### Finding the strain along [1-100] under uniaxial stress that gives ZrTaWC3 (P-3m1) a wanted mean nearest-neighbour distance

Question: at what strain along [1-100] under uniaxial stress is the mean nearest-neighbour distance of ZrTaWC3 (P-3m1) equal to 2.2009 Å, within 0.0010 Å? Method: PBEsol calculations with GPAW 26.7.0. The choice is limited to -2.4, -1.6, -0.8 and 0 %, the only settings at which runs can be made.

The first run, at -0.8 %, gives 2.2137 Å. The value is too high. Since stretching a crystal usually moves its atoms apart, the next setting to try is -1.6 %, which gives 2.2069 Å. A straight line through the last two runs reaches the target at about -2.31 %. The nearest available setting is -2.4 %, which gives 2.2003 Å. This is within the tolerance, so the search stops here.